The question was which of 12 crystals of 5 elements had a band gap of 2.80 eV, within 0.20 eV. I calculated the band gap for one candidate at a time with HSEsol in VASP. All structures had been relaxed with PBEsol first, and the calculations here were done on those.

Each candidate's mean atomic mass was known in advance and is given here.

\begin{tabular}{lr}
\hline
candidate & mean atomic mass (u) \\
\hline
KLaHfTiO6 (F-43m) & 50.04 \\
Mg2Cd2SiSnO8 (Imm2) & 39.16 \\
BaZrHfPbO6 (Pmm2) & 71.02 \\
Ga6In6SbAs2P9 (Pm) & 69.07 \\
Li4TaNb2BiO12 (R3) & 39.77 \\
CsRbMnHgF6 (F-43m) & 58.79 \\
BaSrHfTiO6 (F-43m) & 54.73 \\
YAl2Ga2InN6 (Cm) & 40.10 \\
Ge2SnPbSe2S2 (P1) & 86.65 \\
ScAl4Ga2InO12 (P1) & 29.96 \\
Ga2Tl2TeSe2S (Fmm2) & 108.23 \\
BaSrZrTiO6 (Pmm2) & 46.00 \\
\hline
\end{tabular}

Among crystals of 5 elements, earlier results showed mean atomic mass and band gap mostly moving in opposite directions: a higher mean atomic mass usually meant a smaller band gap. This guided the choice.

The search began with CsRbMnHgF6, for which I got 1.68 eV.

The result fell short, so the next pick was YAl2Ga2InN6, which has a lower mean atomic mass (40.10 u). That gave 2.72 eV.

Since that was close enough to 2.80 eV, this crystal was the one sought.